## Finding which of the crystals that contain niobium reach a wanted formation energy

The aim is to find which of 14 crystals that contain niobium has a formation energy of -0.4070 eV/atom, within 0.0400 eV/atom. The formation energy is calculated for one candidate at a time, with PBE+D3(BJ) in VASP. Earlier calculations provide the volume per atom of the candidates. The following table summarises them.

| candidate | structure | volume per atom (Å³) |
|---|---|---|
| NbPt3Se4S4 | P3m1 | 19.00 |
| TaNbPdS6 | Cm | 18.55 |
| Ti2NbMoS8 | P3m1 | 18.13 |
| NbWSe2S2 | P3m1 | 19.22 |
| NbGaSe2S2 | Pm | 21.59 |
| Nb2WMoSe8 | Pmm2 | 20.36 |
| Nb2Pt2Se7S | Pm | 20.32 |
| NbVSn2Te8 | P2/m | 27.86 |
| TiNbSnTe6 | Cm | 27.35 |
| NbSbAs2I2 | P-6m2 | 28.05 |
| NbWS4 | P-6m2 | 17.98 |
| NbSbSe4 | P-6m2 | 22.84 |
| NbSn2Se6 | C2/m | 24.42 |
| NbSeS | Cm | 20.01 |

Earlier results for crystals that contain niobium show that those with a larger volume per atom mostly have a higher formation energy. This guides the choice of candidates.

The first candidate is NbGaSe2S2. Its formation energy comes out as -0.6576 eV/atom.

Being below the target, this calls for a candidate with a larger volume per atom. NbSn2Se6, at 24.42 Å³, gives -0.4658 eV/atom.

A result that is too low calls for a larger volume per atom. The candidate NbVSn2Te8 has 27.86 Å³. It yields -0.1660 eV/atom.

Since the result is too high, TiNbSnTe6 is chosen next for its smaller volume per atom of 27.35 Å³. It yields -0.4024 eV/atom.

This value is within the tolerance. The search thus ends after four runs with this crystal.